# Searching among crystals of four elements for a target effective electron mass

Calculations with PBEsol in PySCF are used to identify which of 11 crystals of four elements has an effective electron mass of 0.107 mₑ, to within 0.010 mₑ. They are done one candidate at a time.

The band gap of each candidate is known from earlier calculations and is listed in the following table.

```
candidate,structure,band gap (eV)
CaSn2PbO6,P4/mmm,1.4
CsKSnCl6,F-43m,2.4
KLaHf2O6,Fm-3m,3.0
Al3InSb2As2,P-4m2,0.8
Sr2HfPbO6,P4/mmm,1.9
La2LuScO6,P3m1,3.6
AlInHgSe4,I-4,0.9
Al3InAs2P2,P-4m2,1.2
KLaZr2O6,Fm-3m,2.7
Al2In2SeS5,C2,1.1
AlGaPN,Pmc2_1,0.7
```

In earlier results for crystals of four elements, the band gap and the effective electron mass mostly rise together: a larger band gap goes with a larger effective electron mass. This is used to select the next candidate. The search opens with Al3InAs2P2. Its effective electron mass is 0.350 mₑ. Since the value lies above the target, Al3InSb2As2 follows, with its smaller band gap of 0.8 eV. It yields 0.080 mₑ. From the last two results, a linear estimate places the target near a band gap of 0.8 eV. AlInHgSe4, with 0.9 eV, is the nearest candidate left and gives 0.111 mₑ. The result falls within the tolerance, and the search among the crystals stops here after three runs.